Which of the 10 crystals of space group P4_2/mnm has a formation energy of -1.65 eV/atom? A result within 0.07 eV/atom is accepted, and the formation energy is obtained for each candidate separately from PBEsol calculations in VASP.

For each candidate, the volume per atom has been calculated previously. These values are collected in the table.

```
candidate,volume per atom (Å³)
NiF2,10.9
HfNi4P2,11.8
CdO,17.0
Li2VF6,10.4
HfNi4As2,12.9
LuPt4P2,15.8
PdF2,13.4
AlSb,30.9
Ta2PdO6,11.9
Na3CuO3,13.3
```

For crystals of space group P4_2/mnm, earlier results indicate that the formation energy is mostly higher where the volume per atom is larger. This trend is used in choosing the next candidate.

PdF2 is calculated first. The result is -1.04 eV/atom. A value above the target calls for a crystal with a smaller volume per atom. The choice falls on Li2VF6 (10.4 Å³), which yields -2.94 eV/atom. The value lies below the target. A candidate with a larger volume per atom is therefore needed, and Na3CuO3, with 13.3 Å³, is calculated, giving -1.18 eV/atom. A straight-line estimate gives a volume per atom of approximately 12.5 Å³ for the target. Of the candidates left, HfNi4As2 lies nearest, at 12.9 Å³, and a value of -0.56 eV/atom is found. For HfNi4As2, the value departs from the target instead of approaching it, which shows that the volume per atom is not the only factor. The search goes on. A value above the target calls for a crystal with a smaller volume per atom. The choice falls on NiF2 (10.9 Å³), which yields -1.64 eV/atom. This crystal is therefore the one sought, and the search is ended.